### Biaxial strain in the (10-10) plane and the density of Co3Sn2S2 (R-3m)

The task is to find the biaxial strain in the (10-10) plane at which the density of Co3Sn2S2 (R-3m) reaches 7.72 g/cm³, within 0.01 g/cm³. PBEsol calculations in VASP provide the answer. The available runs cover -1.5, -1, -0.5 and 0 % and no settings in between.

A first calculation at 0 % returns 7.57 g/cm³. The current result is too low, and stretching a crystal usually lowers its density. The search therefore tries -1 % next and obtains 7.67 g/cm³.

From the last two runs, a linear estimate gives about -1.50 %. The closest setting is -1.5 %, and it gives 7.71 g/cm³. That meets the target of 7.72 g/cm³ within the tolerance, and the search stops.